Finding the shear strain between [001] and [110] that gives TiFe2Sn (Heusler) the wanted mean nearest-neighbour distance

The question here is what shear strain between [001] and [110] brings the mean nearest-neighbour distance of TiFe2Sn (Heusler) to 2.5576 Å, to within 0.0020 Å. Calculations with PET-OMat-S+D3(BJ) in UPET answer it. For this check, the available settings are 0, +1.12, +2.25 and +3.38 %, so the answer has to come from one of those.

The first calculation, at 0 %, gives 2.5871 Å. The value from the first run is too high, and that run used the end setting of the range. So the only settings worth trying are on the opposite side. With +1.12 % the result is 2.5717 Å. Drawing a straight line through the last two results puts the target near +2.1 %. I ran the nearest setting, +2.25 %, and got 2.5564 Å. Good enough. The search ends here, after three runs in total.